Searching crystals of space group Cm for a chosen longitudinal speed of sound

The question was which of 10 crystals of space group Cm reaches a longitudinal speed of sound of 3.76 km/s within 0.10 km/s, and we answered it by calculating one candidate at a time with PET-OMat-S in UPET 0.3.1.

For each candidate the mean nearest-neighbour distance is already known from earlier calculations:

```
candidate    mean nearest-neighbour distance (Å)
Au4AsP5                                    2.299
SiGe8SnC2                                  2.225
Ta2MnFeO8                                  1.914
Ga3In3Sb5As                                2.683
Al6Ni3PtRu2                                2.534
AlGa4InN6                                  1.959
B4PN3                                      1.619
TaWMo3                                     2.735
ZnCd9Hg2S12                                2.527
Zr3Hf5S4                                   2.640
```

Among crystals of space group Cm, a larger mean nearest-neighbour distance has mostly gone with a lower longitudinal speed of sound in earlier results, and this guides which candidate to try.

1. For AlGa4InN6, the first candidate, the longitudinal speed of sound is 7.12 km/s.
2. The result exceeds the target, so the next choice was Au4AsP5, with its larger mean nearest-neighbour distance of 2.299 Å. It gives 3.74 km/s.

With this the target of 3.76 km/s is met within the tolerance, and this crystal is the answer.